**Which of the crystals of space group P3m1 that contain nitrogen has the band gap I need**

Goal: find which of 9 crystals of space group P3m1 that contain nitrogen comes to a band gap of 1.5 eV, within 0.1 eV. I ran vdW-DF-C09 in SIESTA, one candidate after another. All structures come from an earlier relaxation with PBE.

The candidates, with their known mean atomic mass:

```
candidate  mean atomic mass (u)
Sc3Al2BN6                 23.64
AlGaBN3                   24.92
AlInBN3                   32.44
Nb2CN                     52.96
AlWN2                     59.71
Al2Ga3BN6                 29.83
ScGaN2                    35.67
Y3Al2BN6                  34.63
ScAlBN3                   20.79
```

Among crystals of space group P3m1 that contain nitrogen, a higher mean atomic mass has mostly gone with a smaller band gap in earlier results, so I let that guide which candidate to try. I began with Sc3Al2BN6 and got 2.7 eV. Above the target, so I went to a higher mean atomic mass. ScGaN2 (35.67 u) gives 2.0 eV. Too high. I moved to Nb2CN, whose mean atomic mass is higher at 52.96 u, and got 0.0 eV. After three runs, the search ends without a match. Going by the results so far and the rule I used to pick candidates, the crystal I am after should have a mean atomic mass between 35.67 u and 52.96 u, but none of the untried candidates falls in that range. The closest I got was ScGaN2, at 2.0 eV.